**The ionisation energy of films that contain oxygen and the search for a target value**

The task was to find which of 14 films that contain oxygen had an ionisation energy of 5.730 eV, within 0.070 eV. The ionisation energy was calculated with BLYP in VASP 6.6.1 for one candidate at a time. The atomic positions and cell shapes came from an earlier relaxation with PBEsol.

The following table gives the band gap of the candidates, which had been calculated earlier.

```
candidate        crystal structure                   film  band gap (eV)
ZrO2(010)                     Pnma                  8.0 Å          4.571
ZrHfO4(010)                     Pc                  5.0 Å          3.445
AlInCdO4(11-20)                R3m                  8.3 Å          1.324
Ta2O5(010)                    Cmmm                 19.5 Å          0.964
YNbO4(001)                    P2/c                 10.5 Å          3.501
ZrTiO4(100)                  I-4m2                  7.8 Å          3.009
HfSiO4(010)                   Cmmm                  9.8 Å          1.081
ZrGeO4(001)                 I4_1/a                 10.5 Å          3.892
La2MgTiO6(010)              P2_1/c                 11.1 Å          2.911
BiVO4(001)                  I4_1/a                 11.6 Å          2.137
HfO2(100)                        –  7 Å, O at the surface          3.648
MgTiO3(0001)                   R-3                 18.5 Å          3.535
InCu3O2(0001)                 R-3m                 13.0 Å          0.441
BiAsO4(001)                 I4_1/a                 11.6 Å          2.617
```

Earlier results for films that contain oxygen showed that those with a larger band gap mostly had a higher ionisation energy, and this was used to guide the choice of candidates.

First, ZrTiO4(100) was calculated, giving an ionisation energy of 6.628 eV. This was too high, so a crystal with a smaller band gap was chosen next: AlInCdO4(11-20), whose band gap was 1.324 eV. It gave 5.747 eV. This crystal was therefore the one sought, found after two runs.